Among 12 crystals of space group Amm2, a crystal with an effective electron mass of 2.20 mₑ, to within 0.08 mₑ, was sought. Candidates were calculated one after another with PBEsol, using SIESTA 5.4.2. The atomic positions and cell shapes were taken from an earlier relaxation with r2SCAN.

Values of the band gap for each candidate were available from earlier calculations and are listed in the following table.

| candidate | band gap (eV) |
|---|---|
| Ca2TaBiO6 | 3.29 |
| In12FeOs3 | 0.34 |
| Ca8Bi3AsO2 | 1.00 |
| BaSn2PbO6 | 0.86 |
| Ba2HfTiO6 | 2.68 |
| NaTaO3 | 2.20 |
| NaNbO3 | 1.99 |
| HfTiAl4O10 | 3.17 |
| Sr2TaBiO6 | 3.47 |
| K3TaNb2O9 | 1.89 |
| Ca8BiAs3O2 | 1.19 |
| Sr2HfTiO6 | 2.49 |

Earlier results for crystals of space group Amm2 showed that those with a larger band gap mostly had a larger effective electron mass, and this guided the choice of candidates.

Starting with Ca8BiAs3O2, the calculation gave 0.24 mₑ. The value lay below the target, so the search moved to a larger band gap. For HfTiAl4O10, with 3.17 eV, the calculation gave 3.88 mₑ. A linear estimate based on the last two results gave a band gap of about 2.26 eV. The candidate NaTaO3, with 2.20 eV, was closest and resulted in 0.40 mₑ. By a linear estimate from the two latest results, the target corresponds to a band gap of about 2.70 eV. The closest remaining candidate, Ba2HfTiO6 at 2.68 eV, yielded 2.24 mₑ. With this result the search was complete, as the crystal met the target.